### Finding a wanted minimum direct gap among crystals that contain aluminium

My question here is which of 10 crystals that contain aluminium reaches a minimum direct gap of 5.9 eV, with a tolerance of 0.1 eV. I answered it by calculating candidates one after another with WC in FLEUR MaX-R8.1. Before these calculations, I relaxed the structures with a different method, PBEsol.

The following table shows the mean atomic mass for each candidate, known in advance.

```
candidate	structure	mean atomic mass (u)
AlInAs2	P-4m2	73
ScAl2N3	P3m1	23
YAl2InN4	C2/m	39
Al2O3	R3m	20
AlGa2N3	P-3m1	35
AlBO3	R-3c	17
Al2GaInO6	R3	33
Al3AsP2	Cc	36
ScAlCu2O4	P2/m	33
Al2InP3	I-4m2	44
```

Among crystals that contain aluminium, a higher mean atomic mass has mostly gone together with a smaller minimum direct gap in earlier results, and I let this guide my choice. The search starts with Al2O3. Its minimum direct gap is 4.1 eV. The result is below the target. Moving to a lower mean atomic mass, I took AlBO3, at 17 u, which gives 5.9 eV. I stop here, since this crystal meets the target of 5.9 eV.